The question is which of 12 crystals that contain nickel has a Young's modulus of 188 GPa, within 2 GPa. The Young's modulus is calculated with MEAM in LAMMPS 22 Jul 2025, one candidate at a time.

The volume per atom for each candidate, from earlier calculations:

```
candidate          volume per atom (Å³)
MnFeCo2Ni4 (C2/m)                  11.3
AlNi (P4/mmm)                      11.9
Fe2Co7Ni (P3m1)                    11.2
MnCoNi6 (P4/mmm)                   11.1
Fe3CoNi (Fmm2)                     11.5
Ni5Pd (C2/m)                       11.7
Ni3Cu4 (C2/m)                      11.4
MnCo2Ni (Pmma)                     11.2
Co2Ni3 (Immm)                      11.0
MnFe2Ni9 (P-3m1)                   11.3
Fe2CoNi3 (C2)                      11.4
Ni2Pd (P6_3/mmc)                   12.8
```

Earlier results for crystals that contain nickel show that those with a larger volume per atom mostly have a lower Young's modulus. I used this to choose the candidates. I started with Ni2Pd. Its Young's modulus comes out as 147 GPa. Below the target. AlNi has a smaller volume per atom, 11.9 Å³, and gives 188 GPa. This is the crystal in question. The search is finished after two runs.